The question here is at which pressure the volume per atom of SiGe2SnO8 (Imm2) reaches 9.22 Å³, within 0.02 Å³. I answered it with r2SCAN calculations in VASP. I could run the calculations only at the following settings: 0, 4, 8 and 12 GPa.

I began at 0 GPa, which gave 9.64 Å³.

It is known that pressure lowers the volume per atom. Because the current value was too high, this pointed to 4 GPa as the next setting, and the run there gave 9.49 Å³.

According to a linear estimate, the target lies at about 11.2 GPa. The run at 12 GPa, as close to this as the settings allow, gave 9.23 Å³.

This falls within the tolerance, and the search was complete.